Here we search 16 cadmium-doped crystals for one whose substitution energy comes to 1.456 eV within 0.100 eV. Calculations with MACE-MPA-0 in MACE are run for one candidate at a time. Earlier calculations already give the distance to the site's neighbours of each candidate, as listed in the following table.

```
candidate,crystal structure,defect,mean distance to neighbours (Å)
Si,diamond,"Cd-doped, cell of 54 atoms",2.52
LiCl,R-3m,"Cd-doped, +1% biaxial strain in the (111) plane, cell of 32 atoms",2.64
ZnSiAs2,I-42d,"Cd-doped, cell of 32 atoms",2.63
HgSe,P3_221,"Cd-doped, cell of 24 atoms",2.69
Li2TaNbO6,R3,"Cd-doped, cell of 40 atoms",2.34
AlGa,Aem2,"Cd-doped, cell of 32 atoms",2.83
GaInAsP,P3m1,"Cd-doped, cell of 32 atoms",2.60
Au5Sn,R32,"Cd-doped, cell of 24 atoms",2.97
InGaZnO4,R3m,"Cd-doped, cell of 28 atoms",2.19
Al3As2P,Imm2,"Cd-doped, cell of 30 atoms",2.63
GaInCu2Se4,I-4,"Cd-doped, cell of 32 atoms",2.68
CoTe2,Pnnm,"Cd-doped, cell of 24 atoms",2.89
KFeTe2,C2/c,"Cd-doped, +3% biaxial strain in the (010) plane, cell of 32 atoms",2.84
Ge,P6_3/mmc,"Cd-doped, cell of 72 atoms",2.60
GaInSbN,R3m,"Cd-doped, cell of 28 atoms",2.19
Mg3Zn5O8,Imm2,"Cd-doped, cell of 32 atoms",2.20
```

Among cadmium-doped crystals, earlier results show that the substitution energy is mostly lower when the distance to the site's neighbours is larger. This guided which candidate we tried.

Our first choice is Cd-doped CoTe2, with a calculated substitution energy of 1.225 eV.

We need to bring the value up, so the next crystal should have a smaller distance to the site's neighbours. We pick Cd-doped AlGa (2.83 Å) and get 0.364 eV.

Against the rule of thumb, Cd-doped AlGa takes us further from the target. The distance to the site's neighbours is clearly not the whole story, but the search goes on. Since we are below the target, we look for a smaller distance to the site's neighbours. For Cd-doped ZnSiAs2 it is 2.63 Å, and the result is 0.414 eV.

Since we are below the target, we look for a smaller distance to the site's neighbours. For Cd-doped Si it is 2.52 Å, and the result is 1.526 eV.

This crystal is therefore the one we set out to find, with 1.456 eV as the target, and no further candidates needed checking.